**GeSnN2 (Ima2): finding the biaxial strain in the (010) plane that gives a chosen effective hole mass**

For GeSnN2 (Ima2), the effective hole mass depends on the biaxial strain in the (010) plane. Runs with PBE in GPAW 26.7.0 are used to find where it equals 0.61 mₑ, within 0.01 mₑ. Runs are possible at -3, -1.5, 0, +1.5 and +3 % and at no other setting.

Starting at +3 %, we obtain 0.66 mₑ.
The opening run sat at one end of the range of settings. Its value is too high. This leaves only the settings on one side. The search continues with 0 %, which yields 0.62 mₑ.
The result falls within the tolerance around the target. The search is complete after two runs.